Selecting a crystal by effective electron mass from crystals that contain yttrium

This section looks among 11 crystals that contain yttrium for one whose effective electron mass lies within 0.07 mₑ of 0.47 mₑ. Each candidate was calculated in turn with PBEsol in SIESTA 5.4.2. I took the structures from an earlier relaxation with r2SCAN. I list below the band gap of the candidates, as known from earlier calculations.

| candidate | structure | band gap (eV) |
|---|---|---|
| YAl4N5 | C2/m | 1.698 |
| YSc3Al2O9 | P3m1 | 2.817 |
| LaYAl2O6 | P2_1/c | 3.219 |
| Y2ScAlO6 | P-6m2 | 3.058 |
| YIn4N5 | C2/m | 0.379 |
| YGa4N5 | C2/m | 1.464 |
| YScIn2N4 | I-4m2 | 1.139 |
| La2YAlO6 | C2/m | 3.868 |
| La2YSc3O9 | P3m1 | 2.999 |
| Y4SiO8 | C2/m | 3.349 |
| YScO3 | Cm | 3.749 |

Among crystals that contain yttrium, a larger band gap has mostly gone with a larger effective electron mass in earlier results. This guided the choice of candidates.

I began with YSc3Al2O9, which gave 1.23 mₑ. This is too high, so I turned to a crystal with a smaller band gap: YGa4N5, whose band gap is 1.464 eV. It gave 0.15 mₑ. A straight line through the last two results put the target at a band gap of about 1.865 eV. Of the remaining candidates, YAl4N5 came nearest (1.698 eV) and gave 0.51 mₑ. With this result inside the tolerance, this crystal is the one sought, found after three runs.